The question is which of 11 crystals that contain bismuth reaches a minimum direct gap of 0.350 eV, to within 0.080 eV. Each candidate is calculated in turn using LDA in GPAW. All structures used here had first been relaxed with rev-vdW-DF2. Each candidate's mean atomic mass is known in advance and is given in the following table.

| candidate | structure | mean atomic mass (u) |
|---|---|---|
| AlBiO3 | P4mm | 56.8 |
| GeBiSbTe4 | P2_1/m | 130.5 |
| Ba2TaBiO6 | Pmm2 | 76.1 |
| BiBr3 | P2_1/c | 112.2 |
| Sr2TaBiO6 | Pmm2 | 66.1 |
| BiIO | P4/nmm | 117.3 |
| GaBiTeSe2 | Cm | 112.8 |
| SnBi2Sb2Te7 | P3m1 | 139.4 |
| Ge2BiSb3Te8 | Cm | 124.3 |
| TaPb2BiO6 | Pmm2 | 90.0 |
| Ca2TaBiO6 | Pmm2 | 56.6 |

Earlier results for crystals that contain bismuth show that those with a higher mean atomic mass mostly have a smaller minimum direct gap. This was used to guide the choice of the next candidate. For the first candidate, TaPb2BiO6, the result is 1.542 eV. The result is above the target, so we choose a crystal with a higher mean atomic mass, namely GeBiSbTe4 (130.5 u). It gives 0.373 eV. This crystal is therefore the one the search was looking for.